The question is which of 8 crystals that contain chlorine has a formation energy of −1.89 eV/atom, within 0.10 eV/atom. We calculate the formation energy with BLYP+D3 in SIESTA, one candidate at a time.

From earlier calculations, we already know the mean nearest-neighbour distance of each candidate:

```
candidate    structure  mean nearest-neighbour distance (Å)
K2Au2I3Cl3        Fmm2                                 2.80
ZnCdCl4           C2/m                                 2.54
CdHgCl4           C2/m                                 2.68
Ca4ClF7             Pm                                 2.31
Rb2Au2I3Cl3       Fmm2                                 2.83
MgCdCl4           C2/m                                 2.58
Cs2Au2I3Cl3       Fmm2                                 2.86
Ba4ClF7             Pm                                 2.66
```

So for crystals that contain chlorine, the earlier results suggest a rule: when the mean nearest-neighbour distance is larger, the formation energy is mostly higher too. We use that to pick candidates.

We start with Rb2Au2I3Cl3, and its formation energy comes out at −1.15 eV/atom. The value is above the target, so we move to CdHgCl4, with its smaller mean nearest-neighbour distance of 2.68 Å. It gives −1.27 eV/atom. We're over the target, so the next candidate should have a smaller mean nearest-neighbour distance. MgCdCl4 has 2.58 Å, and it comes out at −1.93 eV/atom. That meets the target of −1.89 eV/atom within the tolerance, so this crystal is the answer. The search took three runs.